This search concerns Sn (diamond) and its mean nearest-neighbour distance. The target is 2.8196 Å, with a tolerance of 0.0010 Å. The setting to vary is the biaxial strain in the (111) plane, and the runs use r2SCAN in GPAW. Calculations are available only at -1, 0, +1 and +2 %.

The first setting tried is 0 %. The calculation gives 2.8374 Å. The current value is too high. From physics, stretching a crystal usually moves its atoms apart. The search therefore moves to -1 %. This run gives 2.8201 Å. That meets the target of 2.8196 Å. No further runs are needed.